# Search for a target formation energy among crystals of space group P4_122 that contain fluorine

The aim is a crystal among 12 crystals of space group P4_122 that contain fluorine whose formation energy is -1.889 eV/atom, within 0.050 eV/atom. The formation energy is obtained with PBE+U in VASP for one candidate after another. The candidates and their known mean atomic masses are:

```
candidate,mean atomic mass (u)
NaLiCoF4,24
LiMnAgF4,35
MnCu2F4,37
LiFeCuF4,29
FeAg2F4,50
FeCu2F4,37
Li2FeF4,21
NaLiMnF4,23
CoCu2F4,37
Tl2FeF4,77
NaLiNiF4,24
LiNiAgF4,36
```

For crystals of space group P4_122 that contain fluorine, earlier results link the mean atomic mass to the formation energy: where the mean atomic mass is higher, the formation energy is mostly higher. The choice of candidates follows this.

First, NaLiCoF4 is calculated: -2.767 eV/atom. The result falls short of the target. FeAg2F4, whose mean atomic mass is higher at 50 u, follows and gives -1.768 eV/atom. Too high, so the search moves to a lower mean atomic mass. MnCu2F4, with 37 u, gives -1.887 eV/atom. The search ends with this crystal, which meets the target of -1.889 eV/atom after three runs.